## Selection from films with (10-10) faces by surface energy

Among 12 films with (10-10) faces, a crystal with a surface energy of 2.301 J/m², within 0.100 J/m², was sought. The surface energy was calculated for one candidate at a time with PET-MAD-S 1.6 in UPET. The table below lists the mean nearest-neighbour distance of each candidate as known from earlier calculations.

```
candidate       crystal structure    film  mean nearest-neighbour distance (Å)
Ag(10-10)                     hcp   7.5 Å                                 2.85
Zr2HfS6(10-10)              P-3m1   8.1 Å                                 2.45
YMg2(10-10)              P6_3/mmc  15.6 Å                                 3.15
AlW2N(10-10)             P6_3/mmc   7.4 Å                                 2.25
ZrTa2C3(10-10)              P-3m1  11.1 Å                                 2.12
Al2In(10-10)            CdI2 type  15.9 Å                                 2.81
Ta2WN3(10-10)               P-62m   4.5 Å                                 1.97
Zr3CN2(10-10)               P-3m1   5.6 Å                                 2.09
La2Sn(10-10)             P6_3/mmc   4.9 Å                                 3.23
AlGa5N6(10-10)               P31m   4.8 Å                                 1.86
YAlPd(10-10)                P-62m   6.2 Å                                 2.70
HfMoP(10-10)                P-62m  17.8 Å                                 2.56
```

Earlier results for films with (10-10) faces show that those with a larger mean nearest-neighbour distance mostly have a lower surface energy. This trend guided the choice of candidates. The search starts with YMg2(10-10), which gives 0.994 J/m². To raise the result, a candidate with a smaller mean nearest-neighbour distance was selected: YAlPd(10-10), with 2.70 Å. It gives 1.492 J/m². The linear estimate from the last two results is a mean nearest-neighbour distance of about 1.97 Å. The closest remaining candidate is Ta2WN3(10-10), with 1.97 Å, and it yields 3.066 J/m². From a straight line through the previous two results, the target corresponds to a mean nearest-neighbour distance of about 2.32 Å. AlW2N(10-10), at 2.25 Å, is nearest among those left. Its result is 3.085 J/m². The result for AlW2N(10-10) moved away from the target, contrary to the rule of thumb, so the mean nearest-neighbour distance alone does not determine the outcome. The search was continued. To lower the result, a candidate with a larger mean nearest-neighbour distance was selected: HfMoP(10-10), with 2.56 Å. It gives 2.361 J/m². The result matches the target of 2.301 J/m² within the tolerance, so this is the crystal sought.